For AlGa4As5 (I-4), the task is to find the biaxial strain in the (001) plane at which the volume per atom comes to 22.66 Å³, give or take 0.03 Å³. The runs were done with PBEsol in CP2K. Since the calculations can only be done at -2.4, -1.6, -0.8 and 0 %, the question really comes down to which of these settings gets closest.

Starting at -0.8 %, the value is 23.10 Å³. The current result is too high, and stretching a crystal usually gives it more volume. Putting those two together, the next setting to try was -1.6 %. It gave 22.89 Å³. A linear estimate from the last two runs suggests -2.48 %. I ran the nearest available setting, -2.4 %, and got 22.68 Å³. Since this is within the tolerance, the search is finished, with three runs in total.

The table below collects all of these runs, in the sequence in which they were carried out.

```
strain (%)  volume per atom (Å³)
-0.8                       23.10
-1.6                       22.89
-2.4                       22.68
```